The goal is the pressure at which InAs (zinc blende) has a shortest interatomic distance of 2.43 Å, to within 0.02 Å. Each run uses PBE in the unnamed plane-wave code. Calculations can be done for -2, -1, 0, 0.9, 2.1, 4.5, 9, 15, 22.5 and 30 GPa and for no other setting.

At -1 GPa, the result is 2.70 Å.
The value so far is too high. Since pressure usually brings the atoms closer together, the next setting is 0.9 GPa. It gives 2.66 Å.
A linear estimate from the last two points gives about 11.82 GPa. We run the closest available setting, 9 GPa, and get 2.56 Å.
Assuming a straight line through the last two runs, the target falls at about 19.53 GPa. The nearest setting, 22.5 GPa, gives 2.46 Å.
A straight line through the last two results points to 26.55 GPa. The nearest setting we can use is 30 GPa. It gives 2.42 Å.
That is within the tolerance, so no further run is needed. Total: five runs.